## Adjusting share of F replaced by Cl to reach a chosen volume per atom in AlF3 (ReO3 type)

The question addressed is which share of F replaced by Cl gives AlF3 (ReO3 type) a volume per atom of 14.82 Å³ to within 0.80 Å³. The answer comes from a series of PBEsol calculations in VASP. Runs are possible only at the following settings: 0, 16.7, 50, 83.3 and 100 %.

A first calculation at 0 % yields 11.74 Å³. With the starting setting at the edge of what is available and its result below the target, the search can only proceed in one direction. It moves to 16.7 %, where the calculation returns 13.43 Å³. The value approached the target but did not reach it, so the next run is made further along, at 50 %, giving 17.27 Å³. Because the results for the neighbouring settings 16.7 % and 50 % bracket the target of 14.82 Å³ without either lying within the tolerance, no setting is selected. The nearer one is 16.7 %, which gives 13.43 Å³. A straight line through both results meets the target at approximately 29 %.